Strain along [0001] under uniaxial stress needed for a given uniaxial stress in Si7GeSnC7 (P3m1)

Which strain along [0001] under uniaxial stress gives Si7GeSnC7 (P3m1) a uniaxial stress of -2.101 GPa, to within 0.400 GPa? PBEsol runs in Quantum ESPRESSO settle this. Runs are possible only at the following settings: -1, -0.5, +0.5 and +1 %.

The first run, at +0.5 %, gives 2.047 GPa. So far the value is too high, and more stretching needs more tensile stress. Hence the next run uses -0.5 %. Result: -2.035 GPa. The target -2.101 GPa is met within the tolerance, and the search ends.